## The strain along [001] under uniaxial stress at which Ge3SnO8 (Cmmm) reaches a set band gap

Runs with PBEsol in GPAW are used to find the strain along [001] under uniaxial stress at which Ge3SnO8 (Cmmm) reaches a band gap of 0.76 eV. A deviation of up to 0.03 eV is accepted. These calculations start from structures relaxed with PBE. Calculations are available only at -4.5, -3, -1.5 and 0 %.

Run 1 is at 0 % and gives 0.55 eV.

A value that is too low came from the first run. That run used a setting at the end of the range. The remaining candidates all lie on one side. −1.5 % comes next. The result is 0.70 eV.

Further in the same direction lies −3 %. The run there gives 0.85 eV.

Between −3 % and −1.5 % there is no further setting. Their results enclose the target of 0.76 eV. Neither lies within the tolerance. −1.5 % is closest, with 0.70 eV. The target would be reached at about −2.1 % on a straight line.

Below, each run appears as one row. The rows follow the order in which the runs were made.

<table>
<tr><th>strain (%)</th><th>band gap (eV)</th></tr>
<tr><td>0</td><td>0.55</td></tr>
<tr><td>−1.5</td><td>0.70</td></tr>
<tr><td>−3</td><td>0.85</td></tr>
</table>